Question: which of 11 crystals of space group R-3m has a volume per atom of 34.03 Å³, within 0.80 Å³? The volume per atom is calculated for one candidate at a time with r2SCAN in VASP.

Known in advance for all candidates: the mean atomic mass.

| candidate | mean atomic mass (u) |
|---|---|
| Sn | 118.7 |
| CoPd | 82.7 |
| SnSb2 | 120.7 |
| SbS | 76.9 |
| Sr2TeSe | 95.5 |
| Mg | 24.3 |
| KAgCl2 | 54.5 |
| Pb | 207.2 |
| BiTe | 168.3 |
| TaCuN2 | 68.1 |
| MoS2 | 53.4 |

Among crystals of space group R-3m, those with a higher mean atomic mass have mostly had a larger volume per atom in earlier results. The choice follows this trend.

Run 1: Sn. Result 28.68 Å³.

Being below the target, this result points to a crystal with a higher mean atomic mass. BiTe, whose mean atomic mass is 168.3 u, gives 33.33 Å³.

The target was 34.03 Å³, and this crystal meets it. Search stopped after two runs.